This section follows a search through 12 crystals that contain phosphorus for a mean nearest-neighbour distance of 2.27 Å, with a tolerance of 0.02 Å, where each candidate was calculated in turn with PBE in VASP.

The mean atomic mass, already known for each candidate, is listed in the following table.

```
candidate,structure,mean atomic mass (u)
Ga2InP3,P6_3mc,57.9
GaInAsP,Pmm2,72.6
LiPF6,R-3,19.0
CsMn2P2,I4/mmm,60.9
Al2Ga6P7N,Pm,43.9
Ga2In2Sb3P,Pmm2,95.7
Al2Ga3As4P,Cm,59.4
GaInSbP,Ima2,84.3
AlGa4Sb2As2P,Cm,73.0
Ba3ZnP2Se,P4/mmm,88.3
In4As2PN,Pm,81.8
AlIn3As3P,Pm,78.4
```

Earlier results for crystals that contain phosphorus show that those with a higher mean atomic mass mostly have a larger mean nearest-neighbour distance, and this guided the choice of candidates. The first calculation, for Ga2InP3, gives a mean nearest-neighbour distance of 2.42 Å. To bring the value down, the search moves to a lower mean atomic mass and takes Al2Ga6P7N (43.9 u), which gives 2.28 Å. This crystal meets the target within the tolerance and ends the search.